We're looking through 9 crystals that contain yttrium for a maximum zone-centre phonon frequency without LO shift of 752.1 cm⁻¹, with a tolerance of 20.0 cm⁻¹. The maximum zone-centre phonon frequency without LO shift of each candidate is calculated with MACE-MPA-0 in MACE 0.3.16 as we go.

Earlier calculations have the bulk modulus for all the candidates, listed below.

<table>
<tr><th>candidate</th><th>bulk modulus (GPa)</th></tr>
<tr><td>YAl3N4 (Cmmm)</td><td>218.7</td></tr>
<tr><td>Y2ScGaN4 (R-3m)</td><td>174.6</td></tr>
<tr><td>YAlAu (half-Heusler)</td><td>64.1</td></tr>
<tr><td>Y2GaInN4 (P2/m)</td><td>145.1</td></tr>
<tr><td>YScIn2N4 (P2/m)</td><td>141.9</td></tr>
<tr><td>SmY (NiAs type)</td><td>40.6</td></tr>
<tr><td>LuYAl2O6 (Imm2)</td><td>178.8</td></tr>
<tr><td>YAg3Si2 (P6/mmm)</td><td>89.8</td></tr>
<tr><td>YSc6InN8 (Pmm2)</td><td>178.8</td></tr>
</table>

Going by earlier results for crystals that contain yttrium, those whose bulk modulus is higher mostly have a maximum zone-centre phonon frequency without LO shift that is higher. That steers the next pick.

The search opens with YScIn2N4, with a maximum zone-centre phonon frequency without LO shift of 512.4 cm⁻¹.

Below the target. Next is YAl3N4, whose bulk modulus is higher at 218.7 GPa, giving 753.5 cm⁻¹.

That matches 752.1 cm⁻¹, so the search ends here after two runs.